Finding the shear strain between [110] and [001] that gives GaAs (zinc blende) a set mean nearest-neighbour distance

We want the shear strain between [110] and [001] at which the mean nearest-neighbour distance of GaAs (zinc blende) reaches 2.4432 Å, within 0.0010 Å. PBEsol calculations in VASP answer this. The runs exist for 0, +1.5, +3 and +4.5 %, and for no other settings.

The first run, at 0 %, gives 2.4511 Å. The first run used a setting at one end of the range and gave a value that is too high. Only settings on one side remain. The next run therefore uses +3 %, which gives 2.4361 Å.

The last two runs give a linear estimate of about +1.6 %. We choose +1.5 %, the closest setting, and find 2.4434 Å. This meets the target of 2.4432 Å. The search ends.

Each run from the steps above has one row in the table. The rows follow the order of the runs.

```
strain (%),mean nearest-neighbour distance (Å)
0,2.4511
3,2.4361
1.5,2.4434
```